This entry follows a search among 8 crystals that contain hafnium for a shear modulus of 118 GPa, to within 3 GPa. Each candidate was calculated in turn with LAK in VASP 6.6.1. The formation energy of each candidate is known from earlier calculations and listed below.

| candidate | formation energy (eV/atom) |
|---|---|
| SrHfS3 (cubic perovskite) | −1.972 |
| HfSiC2 (P-4m2) | −0.075 |
| SrHfO3 (cubic perovskite) | −3.740 |
| HfSi2GeO8 (Immm) | −2.721 |
| HfPtSi (half-Heusler) | −1.080 |
| HfO2 (fluorite) | −3.854 |
| SrHfSe3 (cubic perovskite) | −1.560 |
| HfPbO3 (cubic perovskite) | −2.924 |

For crystals that contain hafnium, previous calculations suggest a simple rule: where the formation energy is higher, the shear modulus is mostly lower. The next candidate is picked accordingly.

Starting with HfPbO3, the calculated shear modulus is 95 GPa.

The result lies below the target. We therefore moved to a lower formation energy and tried SrHfO3 (−3.740 eV/atom), which gives 107 GPa.

Too low, so we looked for a lower formation energy. The choice is HfO2, whose formation energy is −3.854 eV/atom, and the result is 119 GPa.

The search is finished: this is the crystal that was sought, found after three runs.